Of 9 crystals of two elements, which reaches a minimum direct gap of 1.83 eV (tolerance 0.20 eV)? Each candidate is calculated in turn with sX-LDA in VASP. Geometries come from an earlier relaxation with r2SCAN. Listed below, the mean atomic mass of every candidate, known beforehand.

```
candidate            mean atomic mass (u)
AlAs (P4_2/mnm)                     50.95
CaF2 (Pnnm)                         26.02
MgTe (P4_2/mnm)                     75.95
AlAs (zinc blende)                  50.95
Ga2Se3 (Cc)                         75.27
GaSb (zinc blende)                  95.74
HgTe (P3_221)                      164.09
AlN (R3m)                           20.49
Rb2O (antifluorite)                 62.31
```

For crystals of two elements, mean atomic mass and minimum direct gap have mostly moved in opposite directions in earlier results: a higher mean atomic mass, a smaller minimum direct gap. Candidates are picked accordingly.

For HgTe, calculated first, the result is 1.03 eV. A lower mean atomic mass should raise the result. Candidate GaSb (95.74 u) gives 0.41 eV. GaSb does not follow the rule of thumb: its result is further from the target. Other factors besides the mean atomic mass play a part. Since the value is below the target, Ga2Se3 follows, with its lower mean atomic mass of 75.27 u. It gives 1.77 eV. This crystal is the one sought. Search complete.